For CuBSe2 (I-42d), the density depends on the pressure. The aim is to find the setting that gives 5.8 g/cm³ within a tolerance of 0.1 g/cm³, and PBEsol calculations in GPAW are used for this. It is assumed that runs are possible at 0, 3, 6 and 12 GPa and at no other settings.

At 12 GPa, the calculation yields 6.4 g/cm³. It is known that pressure raises the density. With the current value too high, the setting is therefore moved to 3 GPa, and 6.0 g/cm³ is obtained.

From a linear estimate based on the last two results, the target should be reached near -1.5 GPa. The run is therefore made at 0 GPa, the closest setting available, and 5.8 g/cm³ is obtained. This value is accepted, as it lies within the tolerance of the target.